We look for a crystal among 10 crystals of space group Pc whose formation energy is -0.6041 eV/atom, to within 0.1000 eV/atom. Each candidate is calculated in turn, using SevenNet-0+D3(BJ) in SevenNet. For every candidate, the mean atomic mass is known in advance. It is listed below.

| candidate | mean atomic mass (u) |
|---|---|
| HfTiO4 | 48.4 |
| Sc3InO6 | 34.6 |
| Ru2SnSeS2 | 77.3 |
| Ga3InO6 | 42.0 |
| ZrHfO4 | 55.6 |
| HfGeO4 | 52.5 |
| MgCdHg2Te4 | 131.0 |
| TaNbSb2 | 129.3 |
| Al3InO6 | 29.2 |
| TaNbN2 | 75.5 |

For crystals of space group Pc, earlier results link the mean atomic mass and the formation energy. Where the mean atomic mass is higher, the formation energy is mostly higher. This guides the selection.

1. First, TaNbN2 is calculated. The result is -1.1092 eV/atom.
2. Too low, so we move to a higher mean atomic mass. The candidate is Ru2SnSeS2, at 77.3 u. The calculation yields -0.5515 eV/atom.

This matches the target of -0.6041 eV/atom within the tolerance. It is the crystal that was sought.